Question: at which biaxial strain in the (0001) plane does the in-plane stress of MgZnO2 (P3m1) reach −3.68 GPa, within 0.60 GPa? We answer this with LAK calculations in VASP. Only the settings -2, -1, +1 and +2 % are available for runs.

The search begins at −1 %, with a result of −2.25 GPa.

The search stands at a value that is too high. It is known that more stretching needs more tensile stress. Following that, the next setting is −2 %. It gives −5.08 GPa.

The search ends without a match. The target, −3.68 GPa, falls between the results for the neighbouring settings −2 % and −1 %. Both miss it by more than the tolerance. −2 % comes closest, at −5.08 GPa. Interpolating linearly gives about −1.5 %.